Finding the pressure that gives ZnO (wurtzite) a chosen minimum direct gap

In this example we want to find the pressure at which the minimum direct gap of ZnO (wurtzite) comes to 0.781 eV, within 0.006 eV. We answer this with calculations using PBE+D3 in CP2K 2026.2. Only 0, 4, 8 and 12 GPa are available as settings for the runs, and any answer must be chosen from among them.

The first run is made at 0 GPa and gives a value of 0.735 eV. Since the first run sat at the edge of the available settings and its value was too low, all remaining candidates lie on one side. Of these, 4 GPa comes next, and it gives 0.782 eV.

This is close enough to 0.781 eV to count as a match, so no further runs are needed. In total we made two runs. Interpolating between the calculated points, we estimate that the value would be exactly 0.781 eV at roughly 3.91 GPa.